We want to find, among 11 crystals of four elements, a crystal whose formation energy is -2.949 eV/atom, allowing 0.100 eV/atom. The formation energy is calculated for one candidate after another with PBE in VASP 6.6.1. Earlier calculations give the volume per atom of each candidate, as listed below.

```
candidate	volume per atom (Å³)
HfTi2VO8 (Cmm2)	11.039
SrZr2PbO6 (Pmm2)	14.829
CuHgC2O6 (R-3)	11.221
LuScAl2O6 (I-42m)	9.789
TiSn3TeS7 (R3m)	24.835
Cd3CoSe3S (Amm2)	26.609
CaZrIn3Sn3 (P4mm)	25.282
Al3BiAs2O12 (C2)	15.300
CsY2AsC (P4mm)	35.259
Ca4AsPI2 (C2/m)	30.803
AlInCo4Ru2 (R-3m)	13.304
```

We are guided by earlier results for crystals of four elements, in which those with a larger volume per atom mostly show a higher formation energy. For CsY2AsC, the first candidate, the formation energy is -0.374 eV/atom. That is too high, so we turn to a crystal with a smaller volume per atom: Al3BiAs2O12, whose volume per atom is 15.300 Å³. It gives -1.823 eV/atom. We are above the target, so we move to a smaller volume per atom and take LuScAl2O6 (9.789 Å³). The result is -3.178 eV/atom. Treating the last two results as lying on a straight line, we expect the target near a volume per atom of 10.720 Å³. We take HfTi2VO8, whose volume per atom of 11.039 Å³ is closest, and get -2.952 eV/atom. This crystal satisfies the requirement, and we can stop after four runs.